At which thickness of a film with (100) faces does the density of states near the Fermi level of ZrTaCu (I4mm) come to 1.104 states/eV per atom, within 0.020 states/eV per atom? This is determined with PBE in SIESTA 5.4.2. Prior to these calculations, the structures had been relaxed with PBEsol. No settings other than 4.3, 5.8, 7.2 and 8.6 Å were considered in the runs.

At 7.2 Å, the first run yields 1.043 states/eV per atom. Too low a value is obtained, so a second run is made at 5.8 Å to establish the direction. The result is 1.107 states/eV per atom. This is within the tolerance, and the search is ended.